The aim is to find, among 13 crystals that contain potassium, a crystal whose formation energy is -2.50 eV/atom to within 0.10 eV/atom. Candidates were calculated one after another using MACE-MPA-0 in MACE 0.3.16. The volume per atom of each candidate is known from earlier calculations and is listed in the table below.

| candidate | volume per atom (Å³) |
|---|---|
| K3Ag3Bi2 (P-6m2) | 32.7 |
| Rb2KAuO (P4/mmm) | 32.6 |
| KScTi2O6 (Amm2) | 12.3 |
| KTi2BiO6 (P4/mmm) | 12.1 |
| CsKFe4As4 (Cmmm) | 21.0 |
| KNi2Se2 (I4/mmm) | 19.8 |
| KHgAs3O6 (R3) | 20.5 |
| KCo2Hg9 (P6/mmm) | 25.1 |
| CsKNb2O6 (R3m) | 14.8 |
| KNaTaNbO6 (R3) | 14.7 |
| KLaHfSnO6 (F-43m) | 13.8 |
| KTaO3 (Cmcm) | 20.5 |
| KLiTa2O6 (R3) | 12.9 |

The selection is guided by earlier results for crystals that contain potassium: in these, a larger volume per atom mostly goes with a higher formation energy.

1. The value obtained for KCo2Hg9, the starting candidate, is 0.15 eV/atom.
2. The value lies above the target. KTi2BiO6, whose volume per atom is smaller at 12.1 Å³, is therefore calculated next and gives -2.54 eV/atom.

Since the value is within the tolerance, this crystal is identified as the one sought, and no further candidates need to be examined.